Using Quantum ESPRESSO 7.5 with PBEsol, we determined which biaxial strain in the (0001) plane brings the density of AlInO3 (R3m) to 5.675 g/cm³, allowing a deviation of 0.020 g/cm³. Runs are available at -2.4, -1.2, 0, +1.2 and +2.4 % and at no other settings.

The initial setting of 0 % results in 5.791 g/cm³.

Given that stretching a crystal usually lowers its density, and that the value found so far is too high, the search continues at +1.2 %. The result there is 5.711 g/cm³.

The change is in the correct direction but too small. A run at +2.4 %, further along, gives 5.636 g/cm³.

Neither +1.2 % nor +2.4 %, which are neighbours among the available settings, gives a result within the tolerance, although the target of 5.675 g/cm³ lies between the two. The closer is +1.2 %, at 5.711 g/cm³. A straight-line estimate between the two results places the target at approximately +1.8 %.

The runs discussed in this section are tabulated below in order of execution.

| strain (%) | density (g/cm³) |
|---|---|
| 0 | 5.791 |
| 1.2 | 5.711 |
| 2.4 | 5.636 |